At which biaxial strain in the (010) plane does ZrSi5N8 (Pm) have a mean nearest-neighbour distance of 1.799 Å, within 0.002 Å? The calculations below, done with GFN1-xTB in tblite, answer this. We can only run the calculations at -1.5, 0, +1.5 and +3 %.

The first run, at 0 %, gives 1.774 Å. The value so far is too low. Since stretching a crystal usually moves its atoms apart, the next run was +3 %, which gave 1.799 Å. This meets the target of 1.799 Å within the tolerance, and the search stops after two runs.